## Finding the biaxial strain in the (110) plane that gives BaF2 (fluorite) a target minimum direct gap

Which biaxial strain in the (110) plane brings the minimum direct gap of BaF2 (fluorite) to 8.766 eV, within 0.004 eV? HSE06@PBE calculations in GPAW 26.7.0 give the answer. The geometries used here were relaxed with PBE beforehand. Settings are limited to -3, -2, -1 and 0 %.

The search starts at 0 %, which gives 8.732 eV.
The opening run took the outermost setting and fell short of the target. This leaves a single direction open. Moving to -2 % gives 8.787 eV.
A straight line through the two latest runs hits the target at about -1.2 %. At -1 %, the nearest available setting, the result is 8.764 eV.
The result is within tolerance, which ends the search after three runs.